# Searching among crystals of three elements for a target effective electron mass

We search among 10 crystals of three elements for a crystal with an effective electron mass of 0.23 mₑ, within 0.02 mₑ. We calculate the effective electron mass for one candidate at a time with rev-vdW-DF2 in VASP. Before computing these values, we optimize the structures with PBE.

Earlier calculations give the following values of band gap for the candidates.

```
candidate        band gap (eV)
MgGeO3 (C2/c)            2.379
K2CO3 (C2/c)             3.616
CsAu3S2 (P-3m1)          2.277
Hf5GeN8 (I-4)            1.758
Zr3HfS8 (I-42m)          0.950
K2SiO3 (C2/c)            2.650
GeCO4 (Cc)               3.211
CsLi3S2 (P-3m1)          2.536
K2GeO3 (C2/c)            2.500
NaBiSe2 (Fd-3m)          1.344
```

In earlier results for crystals of three elements, crystals with a larger band gap mostly show a larger effective electron mass. The search relies on this trend.

The first candidate is K2GeO3, whose effective electron mass comes out at 0.51 mₑ.

To bring the value down, we move to NaBiSe2, which has a smaller band gap (1.344 eV). Its result is 0.24 mₑ.

The crystal thus meets the target of 0.23 mₑ, and no further candidate is needed.